At which pressure does the band gap of SrSnO3 (I4/mcm) come to 4.865 eV, within 0.020 eV? Runs with r2SCAN0 in VASP 6.6.1 were made to find out. The crystal structures had been relaxed with HSE06 beforehand. Runs were possible only at the following settings: 0, 1.5, 3 and 6 GPa.

The first run, at 0 GPa, gave 4.753 eV. After the first run at an extreme setting gave a value that was too low, the search was limited to settings on one side. The result for 3 GPa was 4.989 eV. The last two runs, joined by a straight line, met the target near 1.4 GPa. The next run used 1.5 GPa, as near as was available, and gave 4.873 eV. The value lay within the tolerance, which ended the search.